Which of these 13 films that contain indium has a surface energy of 0.51 J/m², within 0.03 J/m²? I calculated the surface energy with PBEsol in Quantum ESPRESSO 7.5, one candidate at a time. For each candidate, the mean nearest-neighbour distance from earlier calculations is as follows.

| candidate | crystal structure | film | mean nearest-neighbour distance (Å) |
|---|---|---|---|
| Al2GaInN4(010) | Cm | 4.8 Å | 1.873 |
| GaInO3(0001) | R-3 | 18.8 Å | 1.986 |
| AlInO3(11-20) | R3c | 10.3 Å | 1.912 |
| ScIn3(111) | Cu3Au type | 10.3 Å | 3.068 |
| InP(110) | zinc blende | 8.3 Å | 2.521 |
| Sc3AlInN5(010) | Cm | 8.9 Å | 2.127 |
| Al3GaIn2As3P3(010) | Cm | 6.1 Å | 2.398 |
| Ga3InAs2P2(010) | Cm | 4.0 Å | 2.354 |
| Al3In2As4P(010) | Imm2 | 8.2 Å | 2.461 |
| AlInCu2O4(11-20) | P-3m1 | 7.7 Å | 1.871 |
| In2Hg(100) | I4/mmm | 5.1 Å | 3.123 |
| In2AsP(11-20) | R3m | 8.5 Å | 2.559 |
| In4Au(001) | Ccce | 12.8 Å | 2.791 |

For films that contain indium, earlier results point to a pattern: a larger mean nearest-neighbour distance usually comes with a lower surface energy. That is what I went by here.

The search starts at Sc3AlInN5(010), whose surface energy is 1.13 J/m². To bring the value down I chose In2AsP(11-20), with a larger mean nearest-neighbour distance (2.559 Å). It gives 0.59 J/m². That is too high, so next is a crystal with a larger mean nearest-neighbour distance: In4Au(001), with 2.791 Å. It gives 0.73 J/m². For In4Au(001) the value went the wrong way despite its mean nearest-neighbour distance. The rule of thumb does not hold every time, and I carried on. To bring the value down I chose ScIn3(111), with a larger mean nearest-neighbour distance (3.068 Å). It gives 0.73 J/m². Above the target, so I went to a larger mean nearest-neighbour distance. In2Hg(100) (3.123 Å) gives 0.53 J/m². That matches the target of 0.51 J/m² within the tolerance, so this crystal is the one, found after five runs.